# Selecting among crystals of space group R3 that contain oxygen by longitudinal speed of sound

The task is to find, among 11 crystals of space group R3 that contain oxygen, a crystal with a longitudinal speed of sound of 7.74 km/s. The tolerance is 0.06 km/s. The calculations use rigid-ion Morse in LAMMPS, one candidate at a time. The following table gives one known value per candidate, the mean atomic mass.

| candidate | mean atomic mass (u) |
|---|---|
| ZrTiCoNiO6 | 35 |
| CaZnSn2O6 | 44 |
| Mg2Zn2Ge3SnO12 | 35 |
| LiAlSn2O6 | 37 |
| BaZrFe2O6 | 44 |
| Mg2SiGeO6 | 25 |
| MgTi2CoO6 | 27 |
| ZrTiMn2O6 | 34 |
| ZrMn2SnO6 | 42 |
| ZrMn2GeO6 | 37 |
| SrTiFe2O6 | 34 |

Among crystals of space group R3 that contain oxygen, a higher mean atomic mass mostly goes with a lower longitudinal speed of sound. Earlier results show this. We use it to choose the next candidate. The first candidate is LiAlSn2O6. Its longitudinal speed of sound comes out at 6.80 km/s. This result is too low. A crystal with a lower mean atomic mass is tried next. That is MgTi2CoO6, with a mean atomic mass of 27 u. It gives 7.78 km/s. This value is close enough to 7.74 km/s. The search is complete after two runs.